This search aimed to find the biaxial strain in the plane normal to [001] that brings the band gap of K2TiF6 (P-3m1) to 5.44 eV, within 0.01 eV. All runs used r2SCAN in the unnamed plane-wave code. Only the settings -2.28, 0, +1.49 and +3.05 % were available for the runs.

The first run, at 0 %, gave 5.48 eV.

Too high. With only one point the direction was unclear, so we ran a second calculation at +3.05 %, which gave 5.41 eV.

Drawing a straight line through the last two results put the target near +1.7 %. The closest setting we could use was +1.49 %. It gave 5.44 eV.

It lay within the tolerance, and the search stopped there.

All runs described above are listed below in the order in which they were made.

| strain (%) | band gap (eV) |
|---|---|
| 0 | 5.48 |
| 3.05 | 5.41 |
| 1.49 | 5.44 |